A crystal with a target ionisation energy among films with (11-20) faces

This section asks which of 15 films with (11-20) faces reaches an ionisation energy of 5.86 eV, to within 0.05 eV. Candidates are calculated one by one with rSCAN in GPAW 26.7.0. Each crystal structure had first been relaxed using PBE. The band gap of each candidate is known from earlier calculations. The following table lists these values.

| candidate | crystal structure | film | band gap (eV) |
|---|---|---|---|
| CaGa2Sb2(11-20) | R-3m | 4.4 Å | 1.02 |
| AlB2SbP2(11-20) | P3m1 | 7.2 Å | 0.52 |
| AlP(11-20) | wurtzite | 11.7 Å | 2.19 |
| Al5In2N7(11-20) | – | 11 Å, In at the surface | 1.57 |
| AlGaAsN(11-20) | P3m1 | 7.2 Å | 0.72 |
| BeTe(11-20) | wurtzite | 14.0 Å | 2.49 |
| AlGaSbP(11-20) | R3m | 8.3 Å | 1.22 |
| AlBN2(11-20) | R3m | 8.6 Å | 2.97 |
| Al3SbAsP(11-20) | P3m1 | 8.2 Å | 1.18 |
| SnGeSiC(11-20) | R3m | 7.5 Å | 0.32 |
| Ga2AsN(11-20) | P3m1 | 7.3 Å | 0.75 |
| ZnCdSe2(11-20) | R3m | 8.4 Å | 1.93 |
| InBP2(11-20) | R3m | 7.4 Å | 0.75 |
| Cd2TeS(11-20) | R3m | 6.7 Å | 1.80 |
| AlGa2SbP2(11-20) | P3m1 | 8.1 Å | 1.21 |

Earlier results for films with (11-20) faces show that those with a larger band gap mostly have a higher ionisation energy. This guides the choice of candidates. Al3SbAsP(11-20) is calculated first. The result is 5.43 eV. Being below the target, this calls for a candidate with a larger band gap. ZnCdSe2(11-20), at 1.93 eV, gives 6.09 eV. Line through the last two results: band gap ≈ 1.67 eV. Nearest candidate left is Al5In2N7(11-20) at 1.57 eV. It gives 5.28 eV. A straight line through the last two results puts the target at a band gap of about 1.83 eV. Of the crystals left, Cd2TeS(11-20) comes nearest (1.80 eV) and gives 5.84 eV. The result meets the target of 5.86 eV within the tolerance. This crystal is the one sought, and the search ends after four runs.